Finding the biaxial strain in the (001) plane at which TaNb3O8 (Cmmm) reaches the wanted volume per atom

Goal: the biaxial strain in the (001) plane at which the volume per atom of TaNb3O8 (Cmmm) reaches 11.581 Å³, within 0.020 Å³. Calculations with PBEsol in VASP answer this. At present, runs can be done only at -1, 0, +1 and +2 %.

At 0 %, the first run gives 11.660 Å³. The value so far is too high. Since stretching a crystal usually gives it more volume, the next run used -1 %, which gave 11.574 Å³. This is close enough to the target, and the search ends after two runs.